Which value of the share of Mg replaced by Sn brings Mg3ZnO4 (Pm-3m) to the wanted mean nearest-neighbour distance

The question was what share of Mg replaced by Sn brings the mean nearest-neighbour distance of Mg3ZnO4 (Pm-3m) to 2.4480 Å, give or take 0.0200 Å. I searched for the answer with PBEsol in GPAW. Any run I do has to be at one of 0, 33.3, 66.7 and 100 %, as no other settings are possible.

Starting at 66.7 %, I got a value of 2.3324 Å. That is too low, and from one run I couldn't tell which way to go, so I tried 0 % next. It gave 2.1157 Å. Wrong direction. On the other side, at 100 %, I got 2.4431 Å. Close enough to the target, so I stopped here.